### Finding a crystal with a given band gap among crystals of space group P4/mmm

Calculations with LAK, run in VASP, are used here to find which of 12 crystals of space group P4/mmm has a band gap of 2.817 eV, within a tolerance of 0.200 eV, testing one candidate at a time.

Here is the formation energy for each candidate, as found in earlier calculations.

```
candidate  formation energy (eV/atom)
Al5Mo3                        −0.1809
HfTaC2                        −0.8998
SnPbSO2                       −1.1556
Sr2CaSbN                      −1.0453
La2ScAlO6                     −3.6742
Na2CaIN                       −0.7565
K2IBr                         −1.9529
BaSrHf2O6                     −3.7515
NaLaHf2O6                     −3.6340
Ba2TaAlO6                     −3.2816
CaZr2PbO6                     −3.1311
WMo3                           0.0000
```

The choice of candidates is guided by what earlier results show for crystals of space group P4/mmm: a higher formation energy usually comes with a smaller band gap.

1. We start with SnPbSO2. Its band gap is 0.000 eV.
2. The last result lies below the target, which calls for a lower formation energy. The candidate Ba2TaAlO6, at −3.2816 eV/atom, yields 1.434 eV.
3. To bring the value up toward the target, we take BaSrHf2O6, with a lower formation energy of −3.7515 eV/atom. Its result is 4.422 eV.
4. Following a straight line through the latest pair of results gives a formation energy of about −3.4991 eV/atom. At −3.6340 eV/atom, NaLaHf2O6 is the closest candidate left, and it gives 4.349 eV.

That is where the search ends without a match. Judging by the results so far and the rule that guided the search, the crystal we are after should have a formation energy between −3.6340 eV/atom and −3.2816 eV/atom, yet none of the candidates not yet tried falls in that range. The closest result, 1.434 eV, came from Ba2TaAlO6.